The aim is to identify which of 12 crystals of four elements has a maximum zone-centre phonon frequency without LO shift of 179 cm⁻¹ within 20 cm⁻¹. Candidates are calculated one after another with PBEsol in the unnamed code. Earlier calculations provide the bulk modulus for each candidate. These values are collected below.

```
candidate           bulk modulus (GPa)
Sc2TiSiO7 (Cm)                  146.99
Li5ZrAs2N (P4/mmm)               66.13
Hf2V2CN3 (C2/m)                 270.73
TiAl2NiCu4 (Pmmm)               149.57
B4SbAsP2 (Cm)                   141.05
TaGaCd2As4 (Pmm2)                61.45
K2ZnCdBi2 (P-6m2)                21.45
TiSnPb2O6 (P4mm)                120.93
CdAg2SiTe4 (I-42m)               48.34
RbSr2AsBr2 (P-6m2)               25.14
LaLuY2O6 (Pm)                   140.87
MgCdHg3Se5 (Imm2)                50.37
```

For crystals of four elements, it is known from earlier results that a higher bulk modulus is mostly accompanied by a higher maximum zone-centre phonon frequency without LO shift. This trend is used to select the next candidate.

The first candidate is TiSnPb2O6, for which a maximum zone-centre phonon frequency without LO shift of 749 cm⁻¹ is obtained.

The last result exceeds the target. A candidate with a lower bulk modulus is therefore calculated: K2ZnCdBi2 (21.45 GPa), which yields 162 cm⁻¹.

This is within the tolerance around the target of 179 cm⁻¹, so this crystal is the one sought. The search is ended after two runs.